Our target is a minimum direct gap of 4.38 eV for Si3Ge3N8 (Pm), within 0.02 eV. We vary the biaxial strain in the (100) plane and calculate each setting with HSE06@PBE in GPAW. PBE supplies the relaxed structures on which these calculations rest. The answer has to come from a fixed set of settings, because runs are possible only at -2.4, -1.2, 0, +1.2 and +2.4 %.

The first run, at 0 %, gives 4.51 eV. Too high. With only one run we lack a direction, so we calculate at +1.2 % and find 4.39 eV. With this value inside the tolerance, the search is complete after two runs.